There are 13 crystals of space group Immm. We need one with a maximum zone-centre phonon frequency without LO shift of 537.3 cm⁻¹ within 20.0 cm⁻¹. Each candidate is run separately with PET-OMat-S in UPET.

From earlier calculations, the volume per atom of every candidate is known. It is listed below.

```
candidate   volume per atom (Å³)
Ta6NbC7                    11.25
AlCoCu2                    11.92
Co2Ni3Si10                 13.01
Zr3Ti4N7                   10.78
CrB4                        7.42
InNi2Sb                    16.32
WB4                         8.59
CaZnCd2F8                  15.21
NiCuPd2Sn2                 16.76
ZrWGe2                     17.72
MoB4                        8.56
Ni4IrSi10                  13.76
Fe2Ni3                     11.14
```

Earlier results for crystals of space group Immm show that a larger volume per atom mostly goes with a lower maximum zone-centre phonon frequency without LO shift. This guides the choice.

First candidate: Fe2Ni3. Its maximum zone-centre phonon frequency without LO shift is 270.1 cm⁻¹.

The value falls short. A crystal with a smaller volume per atom should help. MoB4, at 8.56 Å³, gives 824.0 cm⁻¹.

By a straight line through the last two results, the target lies near 9.90 Å³ in volume per atom. Zr3Ti4N7 is closest at 10.78 Å³. It gives 541.5 cm⁻¹.

This is the crystal in question, and the search is done.